## Finding the strain along [100] under uniaxial stress that gives MgZnSi2N4 (P2_1) the minimum direct gap we want

You wanted to know at which strain along [100] under uniaxial stress MgZnSi2N4 (P2_1) has a minimum direct gap of 4.025 eV, to within 0.006 eV. I ran PBEsol in Quantum ESPRESSO at several settings to find out. The setup allows runs at -0.8, 0, +0.8 and +1.6 %, but not at any other setting.

Starting at 0 %, the calculation gave 4.003 eV.

Too low, but with only one run I couldn't tell which way to move. A second run at +1.6 % gave 3.900 eV.

On the other side, at -0.8 %, the result was 4.029 eV, after the last step had gone the wrong way.

This lands close enough to the target of 4.025 eV, and the search ended after three runs.